I looked for a crystal with a longitudinal speed of sound of 6.218 km/s, within 0.080 km/s, among 11 crystals that contain ruthenium, working through them one at a time with SevenNet-0 in SevenNet 0.13.0. From earlier calculations, the mean nearest-neighbour distance of each candidate is already known, as the table below shows.

| candidate | mean nearest-neighbour distance (Å) |
|---|---|
| YRu2ReSi2 (Cmmm) | 2.5696 |
| Zr2VRu3Si3 (Amm2) | 2.5330 |
| MnNiPtRu (Pmmm) | 2.5846 |
| Co2CuRu (Cm) | 2.5075 |
| Ca2LuRuO6 (C2/m) | 2.0745 |
| HfRu (CsCl type) | 2.8124 |
| Co2Rh3Ru7 (P-62m) | 2.6095 |
| ZrNiRuSi2 (I-4m2) | 2.4561 |
| NbRuO4 (P2_1/c) | 2.0350 |
| Ba2ZrRuO6 (Fm-3m) | 2.2222 |
| Ru2SiGe (P2_1) | 2.3859 |

The choice was guided by earlier results for crystals that contain ruthenium, where those with a larger mean nearest-neighbour distance mostly have a lower longitudinal speed of sound.

The search began with Co2Rh3Ru7, at 4.936 km/s. This was too low, which called for a smaller mean nearest-neighbour distance. I chose Ba2ZrRuO6 at 2.2222 Å, and the result was 6.190 km/s. This is therefore the crystal the search was meant to find, reached after two runs.